At which strain along [111] under uniaxial stress does CoSi2 (fluorite) have a Fermi velocity of 7.080 ×10⁵ m/s? A deviation of up to 0.020 ×10⁵ m/s is accepted. The search uses PBE calculations run in SIESTA 5.4.2. Runs are possible only at the following settings: 0, +1, +2 and +3 %.

At 0 %, the first run gives 7.268 ×10⁵ m/s. Step one took the extreme setting. The value came out too high. This leaves settings on a single side. +1 % is chosen next. The result is 7.175 ×10⁵ m/s. A straight line through the last two runs reaches the target at about +2.0 %. The nearest available setting is +2 %. It gives 7.073 ×10⁵ m/s. The target of 7.080 ×10⁵ m/s is met within the tolerance. The search stops here.